Using the unnamed code with PBEsol, the search determines the biaxial strain in the (001) plane at which the volume per atom of Al4SbAs3 (P-43m) equals 24.16 Å³, within a tolerance of 0.03 Å³. Calculations are limited to a fixed set of settings, namely -0.75, 0, +0.75 and +1.5 %.

The initial run is made at +1.5 % and returns 24.69 Å³. The value obtained so far is too high. Because stretching a crystal usually gives it more volume, the search moves to +0.75 %, which gives 24.52 Å³. A straight line through the last two runs reaches the target at about -0.84 %. The nearest available setting is -0.75 %, which gives 24.16 Å³. The value is close enough to the target, and the workflow ends the search at this point.